This section concerns the biaxial strain in the (0001) plane needed for the strain normal to the plane of TiCd2GeO6 (R3) to reach -0.86 %, within a tolerance of 0.20 %. I ran SevenNet-0 calculations in SevenNet at successive settings. Calculations can be carried out only at the following settings: -2, -1, +1 and +2 %.

I started the search at -2 %, which gave 1.95 %. Given that a crystal that is stretched in a plane usually gets thinner across it, and that the value so far was too high, the appropriate next setting was -1 %. At this setting I found 0.96 %.

A straight line through the last two runs reaches the target at about +0.8 %. The nearest available setting is +1 %, which gave -0.94 %. I consider the search complete at +1 %, where I obtain -0.94 %. In all, it required three runs.

All runs described above are collected below in the order in which they were made.

| strain (%) | normal strain (%) |
|---|---|
| -2 | 1.95 |
| -1 | 0.96 |
| 1 | -0.94 |